Our question concerns GaP (zinc blende): what biaxial strain in the (001) plane brings its minimum direct gap to 1.70 eV, give or take 0.02 eV? To find out, we run PBE+rVV10L calculations in VASP 6.6.1. Keep in mind that runs are available only at -1.5, -0.75, 0, +0.75 and +1.5 %, so the answer has to be one of these values.

At 0 %, where we start, the calculation gives 1.66 eV.

The value lies below the target. Since one run does not show the direction, we try +0.75 % next, which gives 1.54 eV.

Since the last step made things worse, we turn around and go to -0.75 %, obtaining 1.70 eV.

This lies within the tolerance of the target, so the search ends here.

For reference, all of these runs are collected in the following table in the order they were made.

| strain (%) | minimum direct gap (eV) |
|---|---|
| 0 | 1.66 |
| 0.75 | 1.54 |
| -0.75 | 1.70 |